Which of 10 crystals that contain calcium has a Young's modulus of 107.12 GPa, within 6.00 GPa? The Young's modulus is calculated with PET-OMat-S in UPET 0.3.1, one candidate at a time.

Each candidate's volume per atom is already known from past calculations. The table gathers them in one place.

```
candidate	structure	volume per atom (Å³)
CaIr2O6	P-31m	13.321
CaGe2	I4/mmm	22.573
BaCaMn2O6	P4/mmm	11.923
CaMgAsCl	Pmm2	24.896
Ca2MgCdO4	P3m1	15.416
CaAlIn	P-4m2	24.632
Ba2SrCaLi4Bi4	C2/m	30.806
BaCa2S3	P-3m1	26.554
CaTa2O6	P4_2/mnm	12.895
CaHfNi10	P6/mmm	13.064
```

Past calculations on crystals that contain calcium point to a trend. A larger volume per atom mostly comes with a lower Young's modulus. This guides the choice of candidates.

We start with BaCa2S3. The calculation gives 78.60 GPa.

That is too low, so the next candidate should have a smaller volume per atom. The choice is CaGe2, whose volume per atom is 22.573 Å³. It gives 31.04 GPa.

Against expectation, the result for CaGe2 drifts away from the target. So the volume per atom is only part of the picture. The search carries on. As the value fell short of the target, CaHfNi10, whose volume per atom is smaller at 13.064 Å³, was calculated next and gave 195.04 GPa.

This is above the target. A candidate with a larger volume per atom should help, and Ca2MgCdO4 has one, at 15.416 Å³. Its result is 86.63 GPa.

A linear estimate from the last two results points to a volume per atom near 14.971 Å³. The closest remaining candidate is CaIr2O6, with 13.321 Å³. Its result is 109.86 GPa.

That result is close enough to the target of 107.12 GPa. The search ends with this crystal.